This report follows a search among 11 crystals that contain copper. The target is a density of 3.242 g/cm³ within 0.300 g/cm³, and we calculate each candidate with PBEsol in the unnamed code.

We already know the mean atomic mass of all candidates, as the following table shows.

```
candidate	structure	mean atomic mass (u)
Ba2LuCu3O6	P4/mmm	61.4
NaCuSi	P6_3/mmc	38.2
TaGaCu4O8	I-4m2	45.2
K2CuF4	I4/mmm	31.1
Co2CuAg	Cm	72.3
LaYCu2Sb4	P4mm	105.2
AlCoCuIr	I-4m2	85.4
InCu3O2	R-3m	56.2
TbInCu	P-62m	112.4
Y2InCu3O6	C2/m	48.3
Cu2Sn	cubic Laves	81.9
```

The search relies on earlier results for crystals that contain copper, in which a higher mean atomic mass mostly comes with a higher density.

1. We start with Co2CuAg, which gives 9.742 g/cm³.
2. The last value lies above the target, so the next candidate needs a lower mean atomic mass. We choose K2CuF4 (31.1 u), which gives 3.433 g/cm³.

This is the crystal in question, and the search ends after two runs.